Finding the pressure that gives Ta2Si (I4/mcm) a wanted density

Using PBEsol in the unnamed code, the density of Ta2Si (I4/mcm) is calculated at several values of the pressure until it comes to 13.862 g/cm³, within 0.040 g/cm³. The available settings are 0, 4, 8, 12 and 16 GPa. Runs at other values are not possible.

At 0 GPa the result is 13.649 g/cm³.

Current value: too low. Because pressure raises the density, the search moves toward 4 GPa. Result: 13.882 g/cm³.

This is within the tolerance, so the search stops here.